The task is to find the share of Si replaced by Ti at which SiO2 (P3_121) has an electronic permittivity of 2.8, within 0.1. Calculations with PBE, run in VASP 6.6.1, provide the answer. The available runs cover 0, 33.3, 66.7 and 100 % and nothing in between.

A first run at 100 % returns 3.7.

An extreme setting was tried first, and the result was too high. The settings on the far side of it do not exist, so the search turns to 33.3 %. This run gives 2.8.

This result falls inside the tolerance, and the search stops here.